Searching crystals that contain germanium for a given maximum zone-centre phonon frequency without LO shift

The question was which of 13 crystals that contain germanium has a maximum zone-centre phonon frequency without LO shift of 762.9 cm⁻¹, within 20.0 cm⁻¹. I calculated the maximum zone-centre phonon frequency without LO shift one candidate at a time with PET-OMAD-S in UPET 0.3.1.

The mean atomic mass was already known for every candidate, as listed below.

```json
[
  {"candidate": "HfPdGe", "structure": "P4/nmm", "mean atomic mass (u)": 119},
  {"candidate": "Si2Ge2Sn", "structure": "R3m", "mean atomic mass (u)": 64},
  {"candidate": "WSi2GeO8", "structure": "Pm", "mean atomic mass (u)": 37},
  {"candidate": "TaVSi2Ge2", "structure": "Cm", "mean atomic mass (u)": 72},
  {"candidate": "GeC", "structure": "zinc blende", "mean atomic mass (u)": 42},
  {"candidate": "MgCdGe2O6", "structure": "Pmn2_1", "mean atomic mass (u)": 38},
  {"candidate": "SiGe3S8", "structure": "R-3m", "mean atomic mass (u)": 42},
  {"candidate": "SiGe3", "structure": "P-4m2", "mean atomic mass (u)": 61},
  {"candidate": "Ni3Ge", "structure": "Cu3Au type", "mean atomic mass (u)": 62},
  {"candidate": "GeSn", "structure": "R-3m", "mean atomic mass (u)": 96},
  {"candidate": "ZnCu6Ge", "structure": "P-6m2", "mean atomic mass (u)": 65},
  {"candidate": "ZrSi5Ge3C3", "structure": "P3m1", "mean atomic mass (u)": 40},
  {"candidate": "Si3Ge2PbC2", "structure": "Cmm2", "mean atomic mass (u)": 58}
]
```

Among crystals that contain germanium, a higher mean atomic mass has mostly gone with a lower maximum zone-centre phonon frequency without LO shift in earlier results. That steered which candidate I picked next.

I started with GeSn, which gave 244.5 cm⁻¹. With the result too low, GeC came next because of its lower mean atomic mass (42 u). It gave 656.4 cm⁻¹. Too low, so I picked WSi2GeO8, whose mean atomic mass of 37 u is lower. Its result was 884.3 cm⁻¹. Drawing a straight line through the last two points suggests a mean atomic mass of roughly 40 u. The closest remaining candidate is ZrSi5Ge3C3, at 40 u, which gave 756.2 cm⁻¹. That puts it within the tolerance, so I stopped the search with this crystal.